On the biaxial strain in the (100) plane at which Cu3PTe4 (I-42m) attains a set density

For Cu3PTe4 (I-42m), the biaxial strain in the (100) plane is varied until the density equals 6.12 g/cm³ within 0.01 g/cm³. All runs use PBEsol in VASP. The available settings are limited to -2, -1, 0, +1 and +2 %.

First, 0 % is tried, giving 6.07 g/cm³. The value so far is too low. Since stretching a crystal usually lowers its density, −2 % was run next. It gave 6.17 g/cm³. A straight line through the last two runs reaches the target at about −1.0 %. The nearest available setting, −1 %, gives 6.12 g/cm³. The target is reached within the tolerance, and the search is stopped.